This search looks for the strain along [110] under uniaxial stress at which the density of Zr3Pd5 (P4/mmm) equals 9.41 g/cm³ within 0.01 g/cm³. Each run is an r2SCAN calculation in VASP. The available settings are 0, +0.75, +1.5 and +2.25 %. I cannot run the calculation at any other value.

The first run, at 0 %, gives 9.51 g/cm³. The value so far is too high. Since stretching a crystal usually lowers its density, I moved to +0.75 %, which gave 9.48 g/cm³. A linear estimate from the last two runs puts the target near +2.50 %, so I run at +2.25 %, the closest setting available. It gives 9.41 g/cm³. This result is close enough to the target of 9.41 g/cm³, and I end the search after three runs.